**Matching a given band gap among crystals that contain nitrogen**

Which of 13 crystals that contain nitrogen has a band gap of 2.33 eV, within 0.20 eV? To answer this, the band gap is computed for each candidate in turn, with r2SCAN in VASP 6.6.1. Earlier calculations give the following values of volume per atom for the candidates.

| candidate | structure | volume per atom (Å³) |
|---|---|---|
| Al3InN4 | Pmm2 | 11.5 |
| Al4SbN3 | Pm | 15.3 |
| BN | R-3m | 7.5 |
| In4Sb3N | P3m1 | 30.0 |
| Si3N4 | Fd-3m | 8.2 |
| BN | Cmm2 | 5.9 |
| Al2InN3 | P3m1 | 12.1 |
| H4NF | P6_3mc | 10.0 |
| CdSiN2 | P-4m2 | 11.8 |
| LaYN2 | P3m1 | 19.7 |
| Ta2N | CdI2 type | 13.4 |
| ZrN | rock salt | 12.1 |
| Al4Sb3N | Pm | 23.4 |

Previous results for crystals that contain nitrogen show volume per atom and band gap varying in opposite directions in most cases, those with a larger volume per atom having a smaller band gap. This was used to direct the search. For the first candidate, Ta2N, the band gap comes out as 0.00 eV. This result is too low, so a crystal with a smaller volume per atom is taken next: BN (Cmm2), with 5.9 Å³. It gives 4.84 eV. A straight line through the last two results puts the target at a volume per atom of about 9.8 Å³. Of the remaining candidates, H4NF comes nearest, with 10.0 Å³, and gives 6.56 eV. Contrary to the rule of thumb, H4NF gives a value further from the target. The volume per atom is therefore not the sole factor, and the search goes on. Since the result is too high, ZrN is chosen next for its larger volume per atom of 12.1 Å³. Its calculated value is 0.00 eV. From the last two results, a linear estimate gives a volume per atom of roughly 11.4 Å³. The nearest remaining candidate, Al3InN4, has 11.5 Å³ and gives 2.47 eV. This crystal is therefore the one sought.